The task is to find the biaxial strain in the (010) plane that brings the density of ZrVW (Imma) to 10.09 g/cm³, within 0.02 g/cm³. Each run is a calculation with PBE in VASP. Only the settings -1.2, 0, +1.2 and +2.4 % can be computed. Values between them are not available.

We begin at 0 %. The result is 10.24 g/cm³. The current value is too high. We recall that stretching a crystal usually lowers its density. This points to +2.4 % as the next setting, and the calculation gives 10.06 g/cm³. Between 0 % and +2.4 % the value must pass the target. The setting +1.2 % lies in that interval. It gives 10.14 g/cm³. Neither +1.2 % nor +2.4 % gives a result within the tolerance, although the target of 10.09 g/cm³ lies between them. No other setting lies in between. The closest result is 10.06 g/cm³, from +2.4 %. A straight line between the two points meets the target near +2.0 %.